The aim is to identify which of 9 crystals of four elements has a longitudinal speed of sound of 7.23 km/s within 0.20 km/s. Candidates are calculated one after another with PET-OMat-S in UPET 0.3.1. Earlier calculations provide the mean nearest-neighbour distance for each candidate. These values are collected below.

| candidate | structure | mean nearest-neighbour distance (Å) |
|---|---|---|
| MgTi4CoO8 | F-43m | 2.001 |
| Sc4AlGa3N8 | P3m1 | 2.009 |
| In4SbAsP2 | I-42m | 2.644 |
| ZrWSn2Se8 | C2/m | 2.630 |
| Zr5HfC2N4 | Pm | 2.297 |
| NiPd3Pt2Si3 | Amm2 | 2.418 |
| CuAgSnBi | Pmm2 | 2.710 |
| MnFeCoPd | Pmmm | 2.582 |
| Zr3Hf3AlSn | R-3 | 2.839 |

Earlier results for crystals of four elements show that those with a larger mean nearest-neighbour distance mostly have a lower longitudinal speed of sound. This is used to guide the choice of candidates.

A first calculation is made for CuAgSnBi, yielding 2.93 km/s. A smaller mean nearest-neighbour distance is sought in the next candidate because the last result lies below the target. This leads to Sc4AlGa3N8, with 2.009 Å, which gives 7.47 km/s. A larger mean nearest-neighbour distance is sought in the next candidate because the last result lies above the target. This leads to NiPd3Pt2Si3, with 2.418 Å, which gives 4.40 km/s. The last result falls short of the target. A candidate with a smaller mean nearest-neighbour distance is therefore calculated: Zr5HfC2N4 (2.297 Å), which yields 7.32 km/s. This is within the tolerance around the target of 7.23 km/s, so this crystal is the one sought. The search is ended after four runs.